We look for the biaxial strain in the (001) plane at which Al2CuRh (P4/mmm) has a mean nearest-neighbour distance of 2.595 Å, within 0.001 Å. The runs use PBE in CP2K 2026.2. Calculations exist for -2, -1, 0, +1 and +2 % and for no other settings.

At 0 %, the first run gives 2.600 Å.

So far the result is too high. We know that stretching a crystal usually moves its atoms apart. This points to -2 %, which gives 2.589 Å.

A linear estimate from the last two runs points to about -0.9 %. We run the nearest setting, -1 %, and get 2.595 Å.

This lies within the tolerance of the target. The search took three runs.